The task is to find the biaxial strain in the (001) plane at which the mean nearest-neighbour distance of AlGa4P5 (Cm) reaches 2.385 Å, within 0.001 Å. We answer it with SevenNet-0 calculations in SevenNet. Calculations are available only at -1, 0, +1 and +2 %, so the answer has to be chosen from among these settings.

The search opens with a run at 0 %, which gives 2.380 Å. As the value we have is too low, we use the fact that stretching a crystal usually moves its atoms apart to decide where to go next. This points to +1 %, for which the calculation gives 2.386 Å.

With this result inside the tolerance, the search is finished. An interpolation between the runs puts exactly 2.385 Å at roughly +0.83 %.